This section seeks the pressure for which YNbCoAu (Amm2) attains a lattice parameter b of 3.37 Å, allowing a deviation of 0.01 Å. The lattice parameter b is calculated with r2SCAN using GPAW. Runs were possible at 0, 3, 6 and 12 GPa only, and the discussion below is confined to these settings.

Beginning at 12 GPa, the first run returns 3.23 Å. At 6 GPa, the calculation gives 3.30 Å. This setting was selected because the preceding value was too low and because pressure usually shortens the lattice parameters. Drawing a straight line through the two most recent results, the target would be met at approximately 0.0 GPa. The calculation is therefore made at 0 GPa, the nearest available setting, and gives 3.37 Å. The result agrees with the target of 3.37 Å to within the tolerance, so no further runs are required.